### Finding the biaxial strain in the (001) plane that gives TaAlPb2O6 (P4/mmm) the density we want

At which biaxial strain in the (001) plane does TaAlPb2O6 (P4/mmm) reach a density of 9.86 g/cm³, within 0.01 g/cm³? We answer that by running r2SCAN calculations in VASP. Keep in mind that the choices are -1, -0.5, 0, +0.5 and +1 %. We can't do a run at any other setting.

At +0.5 %, the result is 9.69 g/cm³.

The value so far is too low, and we know that stretching a crystal usually lowers its density. That points us to 0 %, which gives 9.75 g/cm³.

A linear estimate based on the last two runs says about -0.92 %. The nearest setting we have is -1 %, giving 9.86 g/cm³.

This is close enough to 9.86 g/cm³, within the tolerance, so the search is done after three runs.